The aim here is to find the biaxial strain in the (110) plane that gives RbCl (CsCl type) a band gap of 7.685 eV within 0.007 eV. All calculations were done with G0W0@LDA in ABINIT 10.8.3. Before these calculations, I relaxed all structures with PBEsol. Only -1, -0.5, 0, +0.5 and +1 % can be used as settings.

Starting at +1 %, I obtain 7.670 eV. The value from the first run, taken at an end of the range, was too low. The settings left to try all lie on the same side of it. Of these, 0 % is next, with a result of 7.740 eV.

Because the results at 0 % and +1 % lie on either side of the target, I tried +0.5 % next. This gives 7.705 eV. No available setting meets the tolerance. The target of 7.685 eV lies between the results for +0.5 % and +1 %, which are neighbouring settings, but neither is close enough. The closer of the two is +1 %, with 7.670 eV. A straight line between the two results reaches the target at about +0.79 %.